### The mean nearest-neighbour distance of In5Sb2As2P (R3m) as a function of the pressure

To find out at which pressure the mean nearest-neighbour distance of In5Sb2As2P (R3m) equals 2.6720 Å to within 0.0020 Å, a series of PBE+D3(BJ) calculations was run in CP2K. Only the settings 0, 0.5, 1 and 2 GPa were available for the runs.

Starting at 0 GPa, the calculation returns 2.6794 Å.
Physics gives a clear hint here: pressure usually brings the atoms closer together. With the value too high, the next setting to try was 0.5 GPa, and it produced 2.6711 Å.
As this falls within the allowed deviation from 2.6720 Å, the search stopped here, having taken two runs in total.